Target: a net spin moment per atom of 0.319 μB for SrZrFe2O6 (P4/mmm), within 0.002 μB. Variable: pressure. Method: PBEsol in Quantum ESPRESSO 7.5. The available settings are limited to 0, 4, 8, 12 and 16 GPa.

First run, at 0 GPa: 0.440 μB.

Run one sat at the edge of the available settings and came out too high. With one side left to search, 8 GPa is next. Result: 0.342 μB.

Right direction, too short a step. The next run, at 16 GPa, gives 0.320 μB.

The result lies within tolerance. Total: three runs.